Target: a band gap of 3.15 eV, within 0.20 eV, among 12 crystals of three elements. Candidates are computed in turn with HSE06@PBE in GPAW. Before these calculations, the crystal structures had been relaxed with PBEsol.

Already known for all candidates is the mean atomic mass:

| candidate | structure | mean atomic mass (u) |
|---|---|---|
| Sr2SeS | P4/mmm | 71.6 |
| NaAgF2 | P4/mmm | 42.2 |
| LuSF | R-3m | 75.3 |
| WMoO6 | Pmma | 47.0 |
| HfSi2O6 | C222 | 36.7 |
| CdAg6Cl8 | Fm-3m | 69.5 |
| Si2PbC3 | P3m1 | 49.9 |
| Zn2SnO4 | I-42d | 44.8 |
| Ca3CdO4 | Cmmm | 37.1 |
| YAlO3 | R-3c | 32.8 |
| In2CdSe4 | Aem2 | 94.0 |
| Cd3SeS2 | I-4m2 | 80.1 |

Since a higher mean atomic mass has mostly meant a smaller band gap for crystals of three elements in earlier results, the next candidate is picked by its mean atomic mass. The search starts with HfSi2O6, which gives 6.70 eV. To come down, the next choice is Sr2SeS, whose mean atomic mass of 71.6 u is higher. It gives 3.24 eV. With this result the search has found its crystal, after two runs.